# Screening crystals of space group P-6m2 for a target elastic constant C44

The task is to find which of 11 crystals of space group P-6m2 has an elastic constant C44 of 189.04 GPa, within 7.00 GPa. The elastic constant C44 is calculated for one candidate at a time with PET-OMAD-S in UPET.

Earlier calculations provide the formation energy for the candidates as follows.

```
candidate  formation energy (eV/atom)
NbIr6Mo                        -0.487
TaMo4CN4                       -0.655
Ta2Nb2VN5                      -1.334
Ti2P4Te                         0.044
Ta3VN4                         -1.335
ScTi6Mo                         0.098
NaCa6LiN2                      -0.500
Ti2NCl                         -1.281
TiRuWC                         -0.377
AlGaPN                          0.011
Mg6GaSb                        -0.118
```

Among crystals of space group P-6m2, a higher formation energy mostly goes with a lower elastic constant C44, according to earlier results. This guides the choice of candidates. For TaMo4CN4, the first candidate, the result is 147.88 GPa. The result lies below the target. Next is Ti2NCl, whose formation energy of -1.281 eV/atom is lower, and the calculation gives 118.40 GPa. For Ti2NCl, the result moved the wrong way. The formation energy is therefore not the only factor, and the search continues. With the value too low, Ta3VN4 follows, with a lower formation energy of -1.335 eV/atom. It yields 188.16 GPa. With this value inside the tolerance, the crystal is the one sought, and the workflow finishes after three runs.